The target is a minimum direct gap of 1.93 eV, within 0.10 eV. There are 13 crystals that contain germanium to choose from. Each is calculated in turn with PBE in CP2K.

We start from known values of the mean nearest-neighbour distance. Earlier calculations give them for all candidates, as listed below.

| candidate | structure | mean nearest-neighbour distance (Å) |
|---|---|---|
| ZrHf2GeO8 | C222 | 2.00 |
| ZrPtGe | half-Heusler | 2.69 |
| GeSnSeS | R3m | 2.74 |
| BaZrGe2O7 | Imma | 2.02 |
| HfZn2GeO6 | R3 | 1.96 |
| ZrSi5Ge6 | C2 | 2.45 |
| Si11Ge3 | Imm2 | 2.39 |
| MgZnSiGeO6 | R3 | 1.87 |
| SiGeS4 | I-4 | 2.17 |
| GeO2 | C2/c | 1.76 |
| Ge2SnN4 | Pm | 1.89 |
| WGeO4 | P2/c | 1.86 |
| Si11Ge | C2 | 2.37 |

For crystals that contain germanium, earlier results link the mean nearest-neighbour distance and the minimum direct gap. A larger mean nearest-neighbour distance mostly means a smaller minimum direct gap. The choice of candidates follows this rule.

1. First, MgZnSiGeO6 is calculated. The result is 3.43 eV.
2. Too high. A crystal with a larger mean nearest-neighbour distance is next. Si11Ge has 2.37 Å and gives 0.76 eV.
3. A linear estimate from the last two results gives a mean nearest-neighbour distance of about 2.15 Å. The closest remaining candidate is SiGeS4, at 2.17 Å. It gives 2.37 eV.

The search ends without a match. From the results so far and the search rule, the wanted crystal should have a mean nearest-neighbour distance between 2.17 Å and 2.37 Å. No untried candidate lies in that range. The closest result was that of SiGeS4, at 2.37 eV.